We search 10 crystals that contain selenium for an effective electron mass of 0.07 mₑ, with a tolerance of 0.01 mₑ. Candidates are calculated one by one using PBE+D3 in CP2K 2026.2. These calculations start from structures relaxed with PBE+D3(BJ). Previous calculations provide the band gap of each candidate. The table lists them.

```
candidate      structure  band gap (eV)
GaSe               P-6m2            0.7
Al3Ga5Se8           P3m1            1.0
In2SeS               R3m            0.5
Ga5In3TeSe7           Cm            0.4
Ga8Te3Se3S2           Cm            0.6
In6Se5S               Cm            0.3
GaIn3Se4              Pm            0.3
Ga3InSe4              Cm            0.5
Bi2Sb2Te2Se3S         Pm            0.5
GaInSeS              R3m            0.8
```

Earlier results for crystals that contain selenium suggest a rule. Those with a larger band gap mostly show a larger effective electron mass, and this steers the choice.

We start with In2SeS and obtain an effective electron mass of 0.10 mₑ. The value is too high. Ga5In3TeSe7, with a smaller band gap of 0.4 eV, comes next and gives 0.09 mₑ. The result exceeds the target. We pick a crystal with a smaller band gap, In6Se5S at 0.3 eV, and obtain 0.07 mₑ. This is the crystal the search was looking for.